Here the question is at which share of Cs replaced by K the density of Cs3ScV2O8 (P-3m1) comes to 3.474 g/cm³ (within 0.070 g/cm³). Calculations with PBE in Quantum ESPRESSO provide the answer. Runs are available at 0, 33.3, 66.7 and 100 % and at no other settings.

Beginning at 33.3 %, we find 3.868 g/cm³. Since the result is too high and one run alone does not show the direction, a second run followed at 0 %. It yields 4.304 g/cm³.

From a straight line through the last pair of results, the target should be reached near 63 %. The nearest setting available to us is 66.7 %, and it yields 3.473 g/cm³. This is within the tolerance of the target value, so the search ends here after three runs.